Out of 9 crystals that contain bromine, which one has an effective hole mass of 2.890 mₑ within 0.090 mₑ? Candidates are calculated one at a time with r2SCAN+rVV10 in VASP 6.6.1 to answer this. Before these calculations, all structures had been relaxed with r2SCAN+D3(BJ).

From earlier calculations, the band gap of each candidate is already known:

| candidate | band gap (eV) |
|---|---|
| SrSnBr4 (P4/nmm) | 2.8 |
| Be2Br3Cl (Cm) | 6.1 |
| SrCaBr4 (P4/nmm) | 3.6 |
| SbSBr (Pnma) | 1.9 |
| SiBr4 (P2_1/c) | 4.6 |
| WAsBr (P6_3mc) | 0.8 |
| K2CdBr2F2 (P4/mmm) | 3.5 |
| BiBr (C2/m) | 0.8 |
| Be4I5Br3 (P1) | 4.7 |

In earlier results for crystals that contain bromine, those with a larger band gap have mostly had a larger effective hole mass as well, and this guides the choice here.

The search begins with Be2Br3Cl, for which the effective hole mass is 3.204 mₑ. Being too high, this calls for a candidate with a band gap that is smaller. SiBr4, at 4.6 eV, gives 2.499 mₑ. That is too low, so the next candidate should have a band gap that is larger: Be4I5Br3, with 4.7 eV. It gives 2.889 mₑ. This is the crystal we were looking for, so the search stops here.